The question for BaSrO2 (P-6m2) is at which share of Sr replaced by Ca its mean nearest-neighbour distance reaches 2.5409 Å, within 0.0010 Å. We are answering it with r2SCAN calculations in VASP 6.6.1. The available settings are 0, 33.3, 66.7 and 100 %, and nothing in between can be run.

At 100 %, the starting point, the result is 2.5376 Å.
A value that is too low from the very end of the range narrows things down to one side. Our next run therefore used 33.3 %, and it returned 2.5669 Å.
With the target somewhere between the runs at 33.3 % and 100 %, we picked 66.7 %, which lies between them. It comes out at 2.5408 Å.
That is within the tolerance, so the search ends here after three runs.